Among 10 crystals of space group Cmmm, one with an effective electron mass of 0.155 mₑ to within 0.010 mₑ is sought. Candidates are calculated one after another, using WC in FLEUR MaX-R8.1. Structural relaxation preceded the calculations and was carried out with PBE.

Values of band gap for the candidates, as obtained in earlier calculations, are collected below.

| candidate | band gap (eV) |
|---|---|
| Mg3ZnO4 | 3.1 |
| ScSbO4 | 1.4 |
| Si3CO8 | 2.0 |
| HfSiO4 | 1.8 |
| Si3GeO8 | 3.5 |
| MgZnF4 | 4.8 |
| GeSn3O8 | 0.5 |
| Ge3SnO8 | 0.8 |
| Cs4HI2F | 2.9 |
| ZrGeO4 | 1.2 |

For crystals of space group Cmmm, earlier results indicate that the effective electron mass is mostly larger where the band gap is larger. This trend is used to select the next candidate. For the first candidate, ZrGeO4, the effective electron mass comes out as 0.347 mₑ. With the value too high, the next choice is GeSn3O8, whose band gap of 0.5 eV is smaller. The calculation gives 0.158 mₑ. This lies within the tolerance, which identifies this crystal as the one sought.